Runs with r2SCAN-L in VASP 6.6.1 determine at which strain along [110] under uniaxial stress the volume per atom of Ti3Ir (Pm-3n) equals 15.710 Å³, within 0.006 Å³. Our setup supports runs at 0, +0.75, +1.5 and +2.25 % only.

Starting at +1.5 %, the calculation gives 15.727 Å³. Because stretching a crystal usually gives it more volume, a result that is too high points to +0.75 % as the next setting. That run gives 15.695 Å³. Between +0.75 % and +1.5 % there is no further setting, and the target of 15.710 Å³ sits between their results. Neither is within the tolerance. The search reports +0.75 % as the closest, at 15.695 Å³, and estimates by a straight line that the target lies near +1.10 %.